Which of 13 crystals that contain antimony had a shear modulus of 42.99 GPa, within 1.00 GPa? The shear modulus was calculated for one candidate at a time with PET-OMat-S in UPET. The table below shows the volume per atom for every candidate, taken from earlier calculations.

```
candidate	structure	volume per atom (Å³)
Ca4NbSbS8	C2/m	24.76
Al3GaSb2As2	P-4m2	26.69
Ni3Sn3Sb	Cm	18.29
Al6Sb3As2P	P3m1	26.29
AlGa3Sb4	P-43m	30.08
In5Sb3N2	R3m	27.24
In4Sb3P	Amm2	33.86
Al2Ga3Sb3P2	Cm	25.99
In4SbAsP2	Cm	29.64
AlIn3B2Sb3P3	P31m	24.08
Li2NbSbO6	R-3	10.90
Zn2Ge2SbP3	C2	22.51
In4Sb3P	P-43m	33.82
```

For crystals that contain antimony, earlier results suggested that a larger volume per atom usually meant a lower shear modulus, so the search followed that lead. First came Ca4NbSbS8, and its shear modulus turned out to be 19.09 GPa. That was too low, so the next candidate had a smaller volume per atom: Ni3Sn3Sb, with 18.29 Å³. It gave 43.67 GPa. This crystal met the target, and the search ended there.